Finding the share of Ag replaced by Li that gives AgPt (R-3m) a chosen lattice parameter a

The question here is at which share of Ag replaced by Li the lattice parameter a of AgPt (R-3m) reaches 2.7697 Å, within 0.0010 Å. I answered it with PBEsol calculations in VASP. Results can be computed for 0, 6.25, 12.5 and 25 %, but not for any other setting.

I started at 12.5 %. This gives 2.7639 Å.

This is too low. One result is not enough to tell which way to change the setting. I therefore tried 6.25 %, which gives 2.7701 Å.

The target of 2.7697 Å is met within the tolerance. The search took two runs.